### Which share of O replaced by Se yields the wanted density in BaO (rock salt)

Which share of O replaced by Se gives BaO (rock salt) a density of 6.066 g/cm³? A deviation of up to 0.050 g/cm³ is accepted. The density is calculated with PBEsol in Quantum ESPRESSO. Calculations can be done for 0, 25, 50, 75 and 100 % and for no other setting.

A first calculation at 100 % gives 5.093 g/cm³. The result is too low, and the first run sat at the edge of the range. So only one direction is left. Running 75 % gives 5.127 g/cm³. The last step went the right way, but not far enough. We go further, to 50 %, and get 5.247 g/cm³. The step helped but fell short. Continuing to 25 % gives 5.522 g/cm³. The value is still short of the target, though moving the right way. The next run, at 0 %, gives 6.084 g/cm³. Close enough to the target of 6.066 g/cm³. The search ends after five runs. The exact value 6.066 g/cm³ would fall at roughly 0.8 %, by interpolation between runs.

The runs, in the order they were carried out, are collected here.

| share replaced (%) | density (g/cm³) |
|---|---|
| 100 | 5.093 |
| 75 | 5.127 |
| 50 | 5.247 |
| 25 | 5.522 |
| 0 | 6.084 |